Which of 14 crystals that contain manganese has a net spin moment per atom of 1.76 μB, within 0.06 μB? To find out, I calculated the net spin moment per atom for one candidate at a time. I used revPBE in GPAW 26.7.0. A relaxation with PBE was done first. The calculations here use the resulting structures.

Earlier calculations provide the density of states near the Fermi level of all candidates. These values are listed below.

```
candidate   structure  DOS within 0.2 eV of the Fermi level (states/eV per atom)
Mn6GePb        P4/mmm                                                      0.945
MnCrO4           Cmmm                                                      0.306
MnCo2Pt          P4mm                                                      1.136
Mn2NiAuSb2        R3m                                                      0.226
Mn6GaInC2      P4/mmm                                                      0.742
MnS         rock salt                                                      0.481
MnCo2RuPb2      P-3m1                                                      0.552
TiMnPb2O6      P4/mmm                                                      0.145
Li4MnCuO4        P2/m                                                      0.460
MnCo2Pd          P4mm                                                      0.695
Mn2NiAuPb2        R3m                                                      0.480
Ba2TaMnO6      P4/mmm                                                      0.074
MnAlAu2       Heusler                                                      0.401
MnAlPt2       Heusler                                                      0.484
```

We use a trend to guide the search. For crystals that contain manganese, earlier results link a higher density of states near the Fermi level to a larger net spin moment per atom in most cases.

For the first run, I chose Mn6GaInC2. Its calculated net spin moment per atom is 0.98 μB. This result is too low. So the next candidate should have a higher density of states near the Fermi level. I chose MnCo2Pt, with a density of states near the Fermi level of 1.136 states/eV per atom. It gives 1.70 μB. This crystal meets the target. No further candidates need to be checked.